## Selection among crystals that contain gallium by formation energy

The task is to find, among 16 crystals that contain gallium, one with a formation energy of -0.52 eV/atom ± 0.09 eV/atom. The candidates are calculated one after another with PBE in SIESTA.

The table below gives the volume per atom of every candidate, taken from earlier calculations.

```
candidate             volume per atom (Å³)
GaCuSeS (I2_12_12_1)                  21.1
GaAuS2 (C2/m)                         18.6
ScGa2In3N6 (Cm)                       14.6
GaAuTe2 (P3m1)                        32.7
GaIn4As3P2 (R3m)                      27.5
AlGaInSb3 (Cm)                        32.4
AlGa2In3As6 (P3m1)                    27.1
GaInSbAs (Cm)                         30.3
GaP (wurtzite)                        21.3
GaIn2As3 (Cc)                         28.0
LuAl2GaS6 (R3)                        19.7
GaCd4AgO6 (P2/m)                      12.9
LaGaO3 (R-3c)                         12.3
Zn2Al3GaO8 (R-3m)                     10.1
AlGa (R-3m)                           17.4
Sc2GaInS6 (P-3m1)                     22.9
```

Earlier results for crystals that contain gallium show that those with a larger volume per atom mostly have a higher formation energy. This guides the choice of candidates.

For GaAuS2, chosen first, the result is -0.19 eV/atom.

The value is too high. Moving to a smaller volume per atom, we calculate ScGa2In3N6, whose volume per atom is 14.6 Å³, and obtain -0.46 eV/atom.

With a result this close to -0.52 eV/atom, this crystal is the one looked for, and the search is complete.